**Searching over the biaxial strain in the (001) plane for a wanted volume per atom of K2NbSbO6 (P4/mmm)**

Our goal is a volume per atom of 12.286 Å³ for K2NbSbO6 (P4/mmm), within 0.020 Å³, and the setting we can change is the biaxial strain in the (001) plane. We find it by running PBEsol calculations in Quantum ESPRESSO 7.5. Only the following settings are open to us for calculations: -2.4, -1.6, -0.8 and 0 %. Any answer must come from one of these.

Our first calculation is at 0 %, and the result is 12.617 Å³.

Let us use what we know from physics. The current value is too high, and stretching a crystal usually gives it more volume. That points us toward −0.8 %, and the calculation gives 12.451 Å³.

The last two runs define a straight line, and that line reaches the target near −1.60 %. The closest setting on offer is −1.6 %. It gives 12.287 Å³.

We have reached 12.286 Å³ within the tolerance, and the search ends here.